## The biaxial strain in the (001) plane at which AlIn3As2P2 (Pmm2) attains a given strain normal to the plane

A search was made for the biaxial strain in the (001) plane at which the strain normal to the plane of AlIn3As2P2 (Pmm2) equals −2.273 % to within 0.300 %, using PBE as implemented in VASP 6.6.1. Only the settings -3, -1.5, +1.5 and +3 % can be examined, as the runs are restricted to these values.

The first calculation, at −1.5 %, gives 1.542 %. Because a crystal that is stretched in a plane usually gets thinner across it, a result that is too high points to the side of the range where +1.5 % lies, and the run at that setting gave −1.576 %.

The previous step fell short of the target, so the setting was taken further, to +3 %, where the value is −3.206 %. The search thus closes without a match. The results at +1.5 % and +3 % lie on either side of the target of −2.273 %, with +1.5 % the nearer at −1.576 %, but neither is within the tolerance. Joining the two results by a straight line puts the target at approximately +2.1 %.